Aim: find the biaxial strain in its plane at which Ge2BiSbS5 (single layer) has a band gap of 0.618 eV, within 0.010 eV. The runs use PW91 in GPAW. The geometries used here come from an earlier relaxation with r2SCAN. Worth bearing in mind that runs are limited to 0, +0.75, +1.5 and +2.25 %.

A first calculation at 0 % comes out at 0.698 eV. Value too high on the first run, at the limit of the range. With only one side left to try, +1.5 % is the obvious next step. It returns 0.555 eV. Drawing a straight line through the last two points puts the target near +0.84 %. We run the nearest available setting, +0.75 %, and get 0.624 eV. That is within the tolerance of the target, so the search stops here after three runs.